**Finding a crystal with a chosen density among crystals that contain titanium**

This part records a search among 14 crystals that contain titanium for a density of 6.19 g/cm³, within 0.40 g/cm³. Each candidate was calculated on its own with r2SCAN in the unnamed plane-wave code. For all candidates the mean atomic mass was known beforehand, as listed here.

```json
[
  {"candidate": "Ti2TaCo6Pt3 (Pmm2)", "mean atomic mass (u)": 101.29},
  {"candidate": "ZrTi2VN4 (P4/mmm)", "mean atomic mass (u)": 36.74},
  {"candidate": "TiTaC2 (Pmmn)", "mean atomic mass (u)": 63.21},
  {"candidate": "Zr2TiTaN4 (P4/mmm)", "mean atomic mass (u)": 58.41},
  {"candidate": "HfTiC2 (P4/nmm)", "mean atomic mass (u)": 62.59},
  {"candidate": "TiW2 (Fmmm)", "mean atomic mass (u)": 138.52},
  {"candidate": "EuTiO3 (I4/mcm)", "mean atomic mass (u)": 49.56},
  {"candidate": "TiSiN (I-4m2)", "mean atomic mass (u)": 29.99},
  {"candidate": "TiTa2W (Heusler)", "mean atomic mass (u)": 148.40},
  {"candidate": "ZrTi3O8 (P2/m)", "mean atomic mass (u)": 30.23},
  {"candidate": "TiNb2AlC2 (P6_3/mmc)", "mean atomic mass (u)": 47.45},
  {"candidate": "TiNi3 (Cu3Au type)", "mean atomic mass (u)": 55.99},
  {"candidate": "HfTiAsC (P4/mmm)", "mean atomic mass (u)": 78.32},
  {"candidate": "TiMoPb2O6 (I4/m)", "mean atomic mass (u)": 65.42}
]
```

Among crystals that contain titanium, the earlier calculations mostly pair a higher mean atomic mass with a higher density. I applied this rule only to crystals that contain titanium when choosing the next candidate.

I calculated TiMoPb2O6 first. The result was 8.71 g/cm³.

Too high. I picked ZrTi2VN4 next, with a lower mean atomic mass of 36.74 u, and obtained 6.05 g/cm³.

The value is close enough to 6.19 g/cm³, so this crystal is the one I wanted, found after two runs.